# Selecting a crystal with a target maximum zone-centre phonon frequency without LO shift from crystals that contain yttrium

To identify a crystal with a maximum zone-centre phonon frequency without LO shift of 643.1 cm⁻¹ (tolerance 20.0 cm⁻¹) among 16 crystals that contain yttrium, MACE-MPA-0 calculations were run in MACE for one candidate at a time. Known values of the mean atomic mass for all candidates were as follows.

| candidate | mean atomic mass (u) |
|---|---|
| Y2Mg3Bi4 (P-43m) | 120.74 |
| YSc2GaN4 (P4mm) | 38.07 |
| YTiO3 (cubic perovskite) | 36.95 |
| LaYRu4As4 (C2/m) | 93.18 |
| YTaCu2Si4 (P4mm) | 63.66 |
| La2YAlO6 (P-6m2) | 48.97 |
| YGaCu2O4 (P-3m1) | 43.71 |
| LaLu2YO6 (P-3m1) | 67.38 |
| BaCaYPO6 (F-43m) | 39.33 |
| Li2CeYSe4 (C2/m) | 69.85 |
| YSc4N5 (C2/m) | 33.88 |
| YScP2 (P4/mmm) | 48.95 |
| YScAl2O6 (P3m1) | 28.38 |
| YScIn2N4 (P2/m) | 52.44 |
| YSc3InN5 (Imm2) | 40.86 |
| Y4BiSbS4 (P4/mmm) | 81.46 |

Earlier results for crystals that contain yttrium showed that those with a higher mean atomic mass mostly had a lower maximum zone-centre phonon frequency without LO shift. This guided the choice of candidates.

A first calculation for Y2Mg3Bi4 yielded a maximum zone-centre phonon frequency without LO shift of 221.8 cm⁻¹.

The value was below the target. A crystal with a lower mean atomic mass, LaLu2YO6 at 67.38 u, was calculated next and yielded 590.7 cm⁻¹.

According to a linear estimate, the target corresponded to a mean atomic mass of about 59.80 u. The next candidate was YTaCu2Si4 (63.66 u), which gave 325.5 cm⁻¹.

The result of YTaCu2Si4 did not follow the expected trend and moved away from the target. This indicated that the mean atomic mass did not account for everything, and the search proceeded. The next candidate, YScAl2O6, was chosen for its lower mean atomic mass of 28.38 u, because the previous value was too low. It gave 660.0 cm⁻¹.

This value agreed with the target of 643.1 cm⁻¹ within the tolerance, and the crystal was taken as the one sought.